# On the dependence of the density of InAs (zinc blende) on share of In replaced by Al

The question taken up next concerns InAs (zinc blende): which share of In replaced by Al gives it a density of 4.80 g/cm³, to within 0.09 g/cm³? It is settled by calculations with PBEsol in VASP 6.6.1. Calculations are available at 0, 25, 50, 75 and 100 % and at no other settings.

We begin at 0 %, where the calculation yields 5.58 g/cm³. The first run was placed at one end of the range of settings, and its result came out too high. Only settings on one side are left to try, so the search moves to 50 %, which gives 4.77 g/cm³. Since this falls within the tolerance, the search is complete. If the runs are interpolated, the setting for exactly 4.80 g/cm³ comes out at about 48.1 %.